We look for the biaxial strain in its plane at which WMoSe4 (single layer) has a mean nearest-neighbour distance of 2.5415 Å, within 0.0009 Å. The runs use WC in GPAW. The calculations are restricted to the settings 0, +1, +2 and +3 %.

First run: 0 %, result 2.5225 Å. The current result is too low. It is known that stretching a crystal usually moves its atoms apart. The search therefore moves to +2 %, which yields 2.5348 Å. A straight line through the last two runs reaches the target at about +3.1 %. The nearest available setting is +3 %, which gives 2.5414 Å. The result lies within the tolerance, and the search stops here, after three runs.